### A crystal with a set effective electron mass among crystals that contain cadmium

13 crystals that contain cadmium are candidates. Target effective electron mass: 0.30 mₑ, within 0.02 mₑ. Each is calculated in turn with optB88-vdW in CP2K 2026.2. The table gives the band gap of each candidate, taken from earlier calculations.

| candidate | structure | band gap (eV) |
|---|---|---|
| CdSnO2 | P4/nmm | 1.049 |
| Zn3Cd3Se5S | P3m1 | 0.578 |
| Zn2Cd2SeS3 | Cm | 0.886 |
| Ga2CdS4 | spinel | 1.002 |
| ZnCd3SeS3 | Cm | 0.825 |
| Ca2CdSnCl8 | P4mm | 1.839 |
| Na2Cd3Te4 | P-43m | 0.765 |
| Al2CdS4 | spinel | 2.450 |
| CsCdCl3 | cubic perovskite | 1.680 |
| Zn3CdSeS3 | Cm | 1.305 |
| CdSe | wurtzite | 0.433 |
| CdS | zinc blende | 0.884 |
| AlCd2AgSe4 | I-42m | 0.698 |

For crystals that contain cadmium, earlier results link a larger band gap mostly to a larger effective electron mass, which guides the next choice. Beginning with CdSnO2, the result is 0.50 mₑ. This is too high, so a crystal with a smaller band gap is taken next: CdSe, whose band gap is 0.433 eV. It gives 0.05 mₑ. By a straight line through the last two points, the target lies near 0.775 eV in band gap. Na2Cd3Te4 (0.765 eV) is nearest and gives 0.09 mₑ. That is too low, so the next candidate has a larger band gap: Ga2CdS4, with 1.002 eV. It gives 0.09 mₑ. For the wanted crystal, the search rule and the results so far give a band gap between 1.002 eV and 1.049 eV. All untried candidates lie outside this range, so the search ends without a match. CdSnO2 came closest, at 0.50 mₑ.